We searched 14 crystals that contain nitrogen for one with a minimum direct gap of 0.7 eV, to within 0.1 eV. Candidates were calculated one after the other with SCAN in VASP 6.6.1. All structures were taken from an earlier relaxation with PBEsol.

Before the search, the mean atomic mass of each candidate was already available. It is listed below.

| candidate | structure | mean atomic mass (u) |
|---|---|---|
| MgSiN2 | R-3m | 20.1 |
| B3P2N | Cmc2_1 | 18.1 |
| YScAlN3 | Imm2 | 33.8 |
| Y4GaN5 | R3m | 49.5 |
| Zr3Si3N8 | R-3m | 33.6 |
| YAl3Ga2N6 | P3m1 | 32.8 |
| YAlB2N4 | R3m | 24.2 |
| B2PN | R3m | 16.7 |
| AlBPN | R3m | 20.7 |
| InAlN2 | P3m1 | 42.5 |
| InAlN2 | Cm | 42.5 |
| Al5InN6 | P3m1 | 27.8 |
| YScN2 | R-3m | 40.5 |
| Ga2InN3 | P3m1 | 49.4 |

In earlier results for crystals that contain nitrogen, the mean atomic mass and the minimum direct gap mostly move in opposite directions, so that a higher mean atomic mass goes with a smaller minimum direct gap. We use this to pick candidates.

1. The search begins with YScAlN3. Its minimum direct gap is 1.5 eV.
2. The value lies above the target. A crystal with a higher mean atomic mass is therefore next: YScN2, whose mean atomic mass is 40.5 u. It gives 1.0 eV.
3. Since the result is too high, we moved to a higher mean atomic mass and calculated InAlN2 (P3m1) (42.5 u), obtaining 1.3 eV.
4. The rule of thumb fails for InAlN2 (P3m1), whose result lies further from the target. The mean atomic mass alone does not determine the outcome, so we proceed with further candidates. Since the result is too high, we moved to a higher mean atomic mass and calculated Ga2InN3 (49.4 u), obtaining 0.7 eV.

With this result, the crystal is identified after four runs.